Volume per atom of Zr3HfO8 (Pmm2) versus biaxial strain in the (010) plane: search for a target value

The volume per atom of Zr3HfO8 (Pmm2) should reach 11.687 Å³, within 0.010 Å³. The biaxial strain in the (010) plane needed for this is found by PBE calculations in the unnamed code. Calculations are available only at 0, +0.5, +1 and +1.5 %.

Starting at 0 %, the result is 11.508 Å³. Because stretching a crystal usually gives it more volume, a value that is too low points to the next setting, +0.5 %. It gives 11.578 Å³.

A linear estimate from the last two runs gives about +1.28 %. The closest setting available is +1.5 %, which yields 11.717 Å³. The target lies between the results at +0.5 % and +1.5 %, so +1 % is tried next. It gives 11.647 Å³. The target of 11.687 Å³ lies between the results for +1 % and +1.5 %, which are neighbouring settings, yet neither result is within tolerance. The search ends without a match. The nearest result, 11.717 Å³, comes from +1.5 %. Linear interpolation places the target at about +1.29 %.